Our question concerns ZrHfTa2Se8 (P2/m): which biaxial strain in the (001) plane yields a density of states near the Fermi level of 0.387 states/eV per atom within 0.006 states/eV per atom? We proceed by running r2SCAN+D3(BJ) calculations in GPAW 26.7.0. Calculations are available only at 0, +1.5, +3 and +4.5 %, so the answer has to be one of these settings.

We begin at +1.5 % and obtain 0.417 states/eV per atom. This is too high, and a single run does not tell us which way to move, so a second run is made at 0 %. It gives 0.383 states/eV per atom. This is within the tolerance, so the search ends here. For the record, interpolating between the runs gives about +0.18 % as the setting for exactly 0.387 states/eV per atom.